The share of Ge replaced by Si at which Ge (diamond) attains a prescribed transverse speed of sound

This section determines, by calculation with PBEsol in GPAW, the share of Ge replaced by Si that gives Ge (diamond) a transverse speed of sound of 3.200 km/s to within 0.100 km/s. At settings other than 0, 37.5, 50, 87.5 and 100 %, no runs could be done.

Starting at 0 %, one obtains 2.997 km/s.

At the outermost setting the first result falls short of the target. The remaining candidates all lie on one side of it, so 37.5 % follows, with the result 3.565 km/s. The target of 3.200 km/s falls between the results for 0 % and 37.5 %, two adjacent settings, and outside the tolerance of both. The result for 0 %, 2.997 km/s, is the closer. Connecting the two results by a straight line gives about 13 % as the point where the target is reached.